We sought the share of Ni replaced by Co at which the net spin moment per atom of In4Ni6AgPd (Pmm2) reaches 0.40 μB within 0.03 μB, using LDA calculations in SIESTA. Prior to these calculations, the geometries were relaxed with PBE. Calculations are available only at the following settings: 16.7, 50, 83.3 and 100 %.

The first setting, 50 %, gives a value of 0.31 μB. This is too low, and since the direction of change is not yet known, a second run was made at 16.7 %. It gives 0.09 μB.

Since the last step increased the deviation, we turned to the other side, at 83.3 %, which gives 0.47 μB. The search ends without a setting that meets the tolerance. The target of 0.40 μB falls between the results obtained at 50 % and 83.3 %, which are adjacent among the available settings. The nearest value, 0.47 μB, belongs to 83.3 %. A straight line between the two results would reach the target at about 69 %.